**The isotropic strain needed for a chosen shortest interatomic distance in Hf (hcp)**

Target: a shortest interatomic distance of 3.20 Å for Hf (hcp), with a tolerance of 0.01 Å. We vary the isotropic strain and calculate each case with r2SCAN in the unnamed code. Only -1.32, -0.9, 0, +2.29 and +3.51 % are possible settings for a run here.

At 0 % the result is 3.13 Å.

The value so far is too low. Since stretching the lattice lengthens the bonds, the next setting to try is +2.29 %, and it gives 3.20 Å. This is close enough to 3.20 Å, within the tolerance. The search ends after two runs.